Among 13 crystals of space group Cm, we look for a volume per atom of 22.583 Å³ with a tolerance of 0.500 Å³. The volume per atom of each candidate is calculated with PBE in SIESTA, one at a time.

We already know the mean atomic mass of each candidate. These values are listed here.

| candidate | mean atomic mass (u) |
|---|---|
| HfTiNbVO8 | 42 |
| Zn4SeS3 | 55 |
| MgZnSe2 | 62 |
| AlGaIn2N4 | 48 |
| In4BiSbP2 | 106 |
| HfTiV2O8 | 38 |
| InB2AsN2 | 40 |
| GaInS3 | 56 |
| CoNi2RuSi8 | 42 |
| NaLaZn2Ag2 | 85 |
| GaInN2 | 53 |
| Zr3Nb3CN5 | 53 |
| Al4InSb2P3 | 56 |

Earlier results for crystals of space group Cm show that those with a higher mean atomic mass mostly have a larger volume per atom. This rule guides the choice of the next candidate.

1. The first calculation is for HfTiV2O8 and gives 12.292 Å³.
2. The result is below the target. The next choice is a crystal with a higher mean atomic mass: MgZnSe2, at 62 u. It gives 25.778 Å³.
3. Too high. Following the rule of thumb, we pick GaInN2, with a lower mean atomic mass of 53 u. The result is 13.958 Å³.
4. Too low. Following the rule of thumb, we pick GaInS3, with a higher mean atomic mass of 56 u. The result is 22.351 Å³.

This crystal meets the target of 22.583 Å³ within the tolerance. The search ends here, after four runs.